## Which biaxial strain in the (111) plane gives the target mean nearest-neighbour distance for BaTiO3 (cubic perovskite)

Using LAMMPS with rigid-ion Morse, I looked for the biaxial strain in the (111) plane at which the mean nearest-neighbour distance of BaTiO3 (cubic perovskite) came to 2.1673 Å, allowing a deviation of 0.0020 Å. Only the settings -1.2, 0, +1.2 and +2.4 % were available for runs, so I could not check anything in between.

Starting at −1.2 %, I got 2.1505 Å. The result so far was too low, and stretching a crystal usually moves its atoms apart. That pointed to +1.2 % as the next setting, which gave 2.1774 Å. Drawing a straight line through the last two results put the target at roughly +0.3 %, so I ran the closest available setting, 0 %. It gave 2.1671 Å. That was within the tolerance of the target, so the search stopped there.